Finding the biaxial strain in the (001) plane at which the band gap of Ba2HfTiO6 (P4/mmm) is 1.64 eV, within 0.01 eV, took several PBE calculations in CP2K, which I describe below. Runs are possible only at 0, +1, +2 and +3 %, so that is the set of settings to choose from.

I started at 0 % and got 1.73 eV.

Because the run at the end of the range already gave too high a value, the remaining candidates all lay on one side of it. Of those, +2 % was next, and it gave 1.64 eV. This run, at +2 %, gave 1.64 eV, which is close enough to 1.64 eV, and so two runs were enough.